Which of the crystals that contain tungsten has the wanted shear modulus?

We look for a crystal with a shear modulus of 196 GPa, within 6 GPa. There are 14 crystals that contain tungsten to choose from. Each candidate is calculated on its own, with PET-OMat-S in UPET.

Earlier calculations provide one more number per candidate, the volume per atom. See the table.

\begin{tabular}{lr}
\hline
candidate & volume per atom (Å³) \\
\hline
Ti3WSi8 (Cm) & 14.308 \\
TiWGe2 (Pmm2) & 15.897 \\
Nb2W2C3 (I4/mmm) & 12.188 \\
TaWO5 (Amm2) & 14.214 \\
MgHgW2O8 (P2) & 12.699 \\
Ta2WCN2 (P-6m2) & 10.926 \\
Au7W (Fm-3m) & 17.732 \\
WMo6 (C2/m) & 15.845 \\
TaW4N5 (P-6m2) & 10.494 \\
Nb3Co6PtW3 (Cm) & 13.744 \\
Nb2NiWMo4 (P4/nmm) & 15.862 \\
TiW2CN2 (Amm2) & 10.298 \\
HfVW2Si4 (Pmm2) & 15.332 \\
Pd3W3SiGe2 (P-6) & 15.201 \\
\hline
\end{tabular}

Among crystals that contain tungsten, the shear modulus is mostly lower where the volume per atom is larger. This is known from earlier results. We choose candidates with it in mind.

The search begins with TiWGe2, which gives 60 GPa. The value is below the target. So the next crystal should have a smaller volume per atom. TiW2CN2 has 10.298 Å³, and it gives 193 GPa. The result for TiW2CN2 is 193 GPa. This is within the tolerance, so the search ends after two runs.